I search 13 crystals of space group I4_1/amd for a density of 8.29 g/cm³, within 0.30 g/cm³, calculating each candidate in turn with r2SCAN in VASP. For every candidate, the mean atomic mass is known in advance and given below.

| candidate | mean atomic mass (u) |
|---|---|
| B | 11 |
| Nb | 93 |
| Ag | 108 |
| Tl | 204 |
| Mo | 96 |
| Ru | 101 |
| Co | 59 |
| SnO2 | 50 |
| Zr | 91 |
| Ga | 70 |
| MoS2 | 53 |
| SiO2 | 20 |
| As | 75 |

I choose the next candidate using a trend seen earlier for crystals of space group I4_1/amd: where the mean atomic mass is higher, the density is mostly higher as well.

I start with Ag, which gives 9.38 g/cm³. The result is above the target. Next is Zr, with a lower mean atomic mass of 91 u, which gives 6.48 g/cm³. A straight line through the last two results puts the target at a mean atomic mass of about 102 u. Of the candidates left, Ru comes nearest, with 101 u, and it gives 11.01 g/cm³. That is too high, so I take a crystal with a lower mean atomic mass next: Nb, whose mean atomic mass is 93 u. It gives 8.12 g/cm³. That matches the target of 8.29 g/cm³ within the tolerance, and I stop after four runs.